Tuning the electron affinity of GaSe (P-6m2) by number of layers

We search for the number of layers that brings the electron affinity of GaSe (P-6m2) to 4.038 eV within 0.008 eV, using PBE+D3(BJ) in VASP. Runs are available at 1, 2, 3 and 4 layers and at no other setting.

The search begins at 4 layers, which gives 4.062 eV. The opening run at the edge of the range returns a value above the target. That leaves settings on one side only, and 2 layers comes next, with a result of 3.946 eV.

Because 2 layers and 4 layers give values on either side of the target, we calculate at 3 layers, between them. It gives 4.041 eV. The result lies within the tolerance, which ends the search after three runs.